Formation energy across crystals that contain vanadium and the search for a target value

Which of these 13 crystals that contain vanadium has a formation energy of −0.60 eV/atom, within 0.05 eV/atom? To find out, I calculate the formation energy for one candidate at a time with PBE+D3(BJ) in VASP.

The table below lists the mean nearest-neighbour distance for each candidate, taken from earlier calculations.

| candidate | structure | mean nearest-neighbour distance (Å) |
|---|---|---|
| Ti3VSe3S5 | P3m1 | 2.4361 |
| TaVSnS6 | P312 | 2.4323 |
| V2BrClO2 | Pmm2 | 2.1077 |
| VMo2SnS8 | P-6m2 | 2.4352 |
| VSn3S8 | P2/m | 2.4899 |
| VMoS4 | P-6m2 | 2.3687 |
| VBrClO | Imm2 | 2.1326 |
| VOF3 | P4_1 | 1.7290 |
| HfNbVS6 | P3m1 | 2.4536 |
| LaVTe4 | P2/m | 2.7799 |
| V2SeS3 | P-6m2 | 2.3612 |
| VSn2Se3S3 | Cm | 2.4978 |
| VReS4 | P-3m1 | 2.3631 |

The choice was guided by earlier results for crystals that contain vanadium, where those with a larger mean nearest-neighbour distance mostly had a higher formation energy. The first candidate was VMo2SnS8, with a formation energy of −0.72 eV/atom. Too low, so the search moved to a larger mean nearest-neighbour distance. The next candidate, VSn3S8 with 2.4899 Å, gave −0.57 eV/atom. With −0.57 eV/atom, VSn3S8 meets the target of −0.60 eV/atom. In all, this took two runs.